I want to know at which strain along [100] under uniaxial stress the mean nearest-neighbour distance of W2Mo2Te5S3 (Pm) comes to 2.5259 Å, within 0.0005 Å. To find out, I run PET-MAD-S 1.6+D3(BJ) calculations in UPET. For this question, I am limited to -1.5, -0.75, 0, +0.75 and +1.5 %.

The first run, at 0 %, gives 2.5324 Å. My result is too high at this point. Since stretching a crystal usually moves its atoms apart, the next setting should be -1.5 %. It gives 2.5257 Å. That meets the tolerance, and the search is complete. Interpolating between the runs, I would reach exactly 2.5259 Å at about -1.455 %.